## Searching over share of Ta replaced by V for a target Grüneisen parameter in TaB2 (P6/mmm)

The task is to find the share of Ta replaced by V at which TaB2 (P6/mmm) has a Grüneisen parameter of 1.82. A result within 0.02 counts. We use PBEsol in VASP 6.6.1. Our choice is limited to 0, 33.3, 66.7 and 100 %. Any other setting is outside what we can compute.

We begin with a run at 100 %. It returns 1.47.
We started at the extreme setting. The value was too low. So we can only move in one direction, and 33.3 % comes next. It gives 1.81.
The result lies within the tolerance. The search is over after two runs.